Among 9 films with (001) faces, the search looks for one with an electron affinity of 3.554 eV (within 0.100 eV). Each candidate is calculated separately with HSE06@PBE in GPAW 26.7.0. All crystal structures in this set come from an earlier relaxation with PBEsol. Previous calculations provide the band gap of each candidate. They are summarised in the table below.

```
candidate       crystal structure                    film  band gap (eV)
CaMoO4(001)                     –   8 Å, O at the surface            5.2
AlHO2(001)                   Pa-3                   7.1 Å            5.8
Hg2P3Cl(001)                 C2/c                  11.2 Å            0.6
Zr3Hf2O10(001)                  –  8 Å, Hf at the surface            5.1
K2Na3Cl5(001)                   –  14 Å, K at the surface            5.9
Zr3Sn2O10(001)                  –  8 Å, Sn at the surface            3.3
LiGaO2(001)              P4_12_12                   4.8 Å            4.2
CdS2(001)                    Pa-3                   9.4 Å            2.0
Si(001)                   diamond        12.2 Å, H-capped            1.7
```

Among films with (001) faces, earlier results suggest that the electron affinity mostly falls as the band gap rises. The search uses this to choose the next candidate.

The search begins with CaMoO4(001), which gives 3.397 eV. Too low, so the next choice is Zr3Hf2O10(001), whose band gap is smaller (5.1 eV). The result is 1.500 eV. With Zr3Hf2O10(001), the result went the wrong way. This shows that the band gap is not the only factor, and the search continues from here. To bring the result up, the search picks a crystal with a smaller band gap: Si(001) (1.7 eV). It gives 3.595 eV. This crystal fits the search, and no further candidates are needed.